At which strain along [010] under uniaxial stress does the minimum direct gap of BaSnS2 (P2_1/c) reach 2.12 eV within 0.01 eV? Determined by calculations with r2SCAN in the unnamed code. Runs are possible only at -1, 0, +1 and +2 %.

At 0 % the value is 2.08 eV. The value is too low, and the direction is not yet known. A second run at +2 % gives 1.97 eV. The last two runs, joined by a straight line, put the target near -0.7 %. At -1 %, the closest setting available: 2.15 eV. The target 2.12 eV lies between the results for -1 % and 0 %, yet both miss the tolerance. The nearest is -1 %, at 2.15 eV. Interpolating linearly gives roughly -0.6 %.

Runs in chronological order:

```
strain (%)  minimum direct gap (eV)
0                              2.08
2                              1.97
-1                             2.15
```